At which pressure does the volume per atom of La2ScAlO6 (P4/mmm) come to 12.29 Å³, within 0.01 Å³? Calculations with MACE-MPA-0, run in MACE 0.3.16, are used to find out. Runs can be carried out at 0, 1.5, 3 and 4.5 GPa, and nowhere in between.

The initial calculation, at 3 GPa, returns 12.09 Å³. At this stage the result is too low. It is known that pressure lowers the volume per atom, so the search moved to 0 GPa, which gave 12.29 Å³. This lies within the tolerance, so the search ends here.